**Finding the biaxial strain in the (001) plane at which ZrSiO4 (I-4m2) attains a chosen minimum direct gap**

I sought the biaxial strain in the (001) plane at which the minimum direct gap of ZrSiO4 (I-4m2) reaches 3.30 eV within 0.01 eV, using LDA calculations in Quantum ESPRESSO 7.5. The structures used here had been relaxed with PBE in advance. Calculations can be carried out only at the following settings: -3.6, -2.4, -1.2 and 0 %.

I started the search at 0 %, which gave 3.40 eV. Starting from an extreme setting gave a value that was too high. With every remaining setting on one side, -1.2 % was tried next, and the result was 3.34 eV. The last two runs, joined by a straight line, point to about -2.0 %. At -2.4 %, the closest available setting, I obtained 3.30 eV. This lies within the tolerance around the target of 3.30 eV, so I ended the search after three runs.